Among 10 crystals that contain phosphorus, we want one whose c-axis thermal expansion coefficient at 300 K is 3.7 ×10⁻⁶/K, within 0.7 ×10⁻⁶/K. The c-axis thermal expansion coefficient at 300 K is calculated for each candidate in turn, with PBEsol in VASP 6.6.1.

Here is the shear modulus of each candidate, taken from earlier calculations:

| candidate | shear modulus (GPa) |
|---|---|
| SrLiP (P6_3/mmc) | 39.27 |
| AlGa2SbP2 (P3m1) | 38.62 |
| Al4AsP3 (P3m1) | 42.44 |
| GaTlAsP (R3m) | 32.36 |
| KSnP (P6_3mc) | 20.06 |
| LaPO4 (I4_1/amd) | 37.71 |
| ScPO4 (I4_1/amd) | 84.94 |
| Al3GaAs3P (R3m) | 41.96 |
| InP (wurtzite) | 31.91 |
| CaCd2P2 (P-3m1) | 37.96 |

Within crystals that contain phosphorus, the c-axis thermal expansion coefficient at 300 K is mostly smaller when the shear modulus is higher, based on earlier results. We lean on that here.

Starting with InP, we get a c-axis thermal expansion coefficient at 300 K of 4.5 ×10⁻⁶/K. Too high. Next is GaTlAsP, whose shear modulus is higher at 32.36 GPa, and it gives 6.7 ×10⁻⁶/K. The result for GaTlAsP goes the opposite way from what the rule of thumb suggests. Clearly more than shear modulus is at play here. We keep going. Since the value is too high, we try AlGa2SbP2, which has a higher shear modulus of 38.62 GPa. Result: 4.6 ×10⁻⁶/K. Linear estimate from the last two results: a shear modulus of about 41.30 GPa. Among the candidates left, Al3GaAs3P is closest (41.96 GPa) and gives 4.1 ×10⁻⁶/K. The search is done, since this crystal is the match. Total: four runs.